Finding the biaxial strain in the (0001) plane that gives B6PN5 (R3) a wanted minimum direct gap

We want the minimum direct gap of B6PN5 (R3) to come to 3.448 eV, within 0.030 eV, by changing the biaxial strain in the (0001) plane. Calculations with PBE in CP2K 2026.2 show when it does. Before these calculations, the structures had been relaxed with a different method, PBEsol. Only the settings -3.6, -2.4, -1.2 and 0 % are available for runs.

Start with 0 %: the result is 4.017 eV. The first result, taken at an end of the range, was too high. That leaves settings on one side only, so we go on with -2.4 %, which yields 3.659 eV.

A linear estimate from the last two runs points to about -3.8 %, so we run at -3.6 %, the closest setting, and get 3.442 eV. That is close enough to the target of 3.448 eV, and we are done after three runs.